**On locating a prescribed effective electron mass among crystals of space group Pm**

Among 13 crystals of space group Pm, a crystal is sought whose effective electron mass is 0.31 mₑ, to within 0.02 mₑ. For this purpose the effective electron mass is calculated candidate by candidate with PBEsol using VASP. For each candidate, the minimum direct gap has already been calculated. The values are given below.

\begin{tabular}{lr}
\hline
candidate & minimum direct gap (eV) \\
\hline
Si2Ge3SnN8 & 2.15 \\
Mg4ZnCdAs4 & 0.50 \\
WGeO5 & 1.32 \\
Zn2CdGeO4 & 1.72 \\
ZrHfGeSnO8 & 2.04 \\
Ga5In3P8 & 1.05 \\
MgZn5Se3S3 & 1.52 \\
Al3InAs3P & 1.19 \\
LaLu2YO6 & 3.53 \\
Al2GaInAs3P & 1.01 \\
Hf2SiGeO8 & 2.56 \\
Al2AsP & 1.25 \\
ScGa2BN4 & 2.52 \\
\hline
\end{tabular}

In earlier results for crystals of space group Pm, the effective electron mass mostly rises with the minimum direct gap, a larger minimum direct gap going with a larger effective electron mass. This trend guides the selection.

A value of 0.09 mₑ results for Al2GaInAs3P, the first candidate.

The value is too low. The next candidate is therefore MgZn5Se3S3, whose minimum direct gap is larger, at 1.52 eV, and for which 0.14 mₑ is obtained.

A straight line through the last two results places the target at a minimum direct gap of about 3.25 eV. Of the candidates left, LaLu2YO6 comes nearest, with 3.53 eV, and it gives 0.59 mₑ.

A straight line through the last two points meets the target at a minimum direct gap of about 2.28 eV. The candidate nearest to this among those left is Si2Ge3SnN8 (2.15 eV), which gives 0.31 mₑ.

The result lies within the tolerance of the target, so this is the crystal that was looked for, and the search is concluded after four runs.